### Tuning the film height of ReWSe3S (single layer) by biaxial strain in its plane

Goal: a film height of 3.40 Å for ReWSe3S (single layer), within 0.01 Å, by choice of biaxial strain in its plane. The runs are done with PBEsol in Quantum ESPRESSO 7.5. The choice of settings is limited to -1.5, 0, +1.5 and +3 %.

Starting at 0 % gives 3.44 Å.

This is too high, and one run does not show which way to go. A second run at +3 % gives 3.33 Å.

Fitting a straight line to the last two results puts the target near +1.1 %. The run at +1.5 %, the nearest setting, gives 3.39 Å.

This falls within the tolerance. The search is complete after three runs.

Below, the runs described above are listed in the order they were made.

| strain (%) | height (Å) |
|---|---|
| 0 | 3.44 |
| 3 | 3.33 |
| 1.5 | 3.39 |